At which biaxial strain in the (001) plane does the volume per atom of AlCuAsBr (I2_12_12_1) reach 25.327 Å³, within 0.050 Å³? Calculations with PBE in VASP 6.6.1 answer this. The available settings are limited to -1.6, -0.8, 0, +0.8 and +1.6 %.

A first calculation at 0 % yields 25.805 Å³. So far the value was too high. The next setting, −0.8 %, lies on the side indicated by the fact that stretching a crystal usually gives it more volume. Its result was 25.561 Å³. By a straight line through the two latest values, the target lies at about −1.57 %. At −1.6 %, the nearest setting, the result is 25.298 Å³. This is within the tolerance. The search ends after three runs.

Below, each run appears in the order in which it was made.

```json
[
  {"strain (%)": 0, "volume per atom (Å³)": 25.805},
  {"strain (%)": -0.8, "volume per atom (Å³)": 25.561},
  {"strain (%)": -1.6, "volume per atom (Å³)": 25.298}
]
```